Selecting by surface energy among films with (0001) faces

In this section I look among 13 films with (0001) faces for one whose surface energy is 2.730 J/m², to within 0.080 J/m². Each candidate was calculated in turn with rigid-ion Morse, using LAMMPS.

For each candidate I already have the mean nearest-neighbour distance from previous calculations, which the following table lists.

```
candidate       crystal structure    film  mean nearest-neighbour distance (Å)
MgSiO3(0001)                  R-3   9.1 Å                                1.789
Sc2O3(0001)                  R-3c   7.2 Å                                2.009
CaSnO3(0001)                  R-3  15.2 Å                                2.084
TiZnO3(0001)                  R-3   9.4 Å                                1.925
MgGeO3(0001)                  R-3  18.6 Å                                1.881
MgTiO3(0001)                  R-3  18.5 Å                                1.930
MgSnO3(0001)                  R-3   4.6 Å                                1.973
Al2O3(0001)                  R-3c  17.4 Å                                1.782
Gd2O3(0001)                 P-3m1  11.9 Å                                2.315
Li2MnO2(0001)               P-3m1  20.9 Å                                2.034
TiNiO3(0001)                  R-3   9.2 Å                                1.845
Ti3Zn2O8(0001)               R-3m   4.7 Å                                1.951
TiCoO3(0001)                  R-3  14.0 Å                                1.931
```

Among films with (0001) faces, a larger mean nearest-neighbour distance has mostly gone together with a lower surface energy in earlier results, and I let this guide my choice.

For MgSnO3(0001), the first candidate, I obtain 0.921 J/m². This is too low, so I turned to a crystal with a smaller mean nearest-neighbour distance: MgSiO3(0001), whose mean nearest-neighbour distance is 1.789 Å. It gives 1.515 J/m². Too low. The next choice is therefore Al2O3(0001), with a smaller mean nearest-neighbour distance of 1.782 Å. Its result is 2.734 J/m². I stop here, since this crystal meets the target of 2.730 J/m².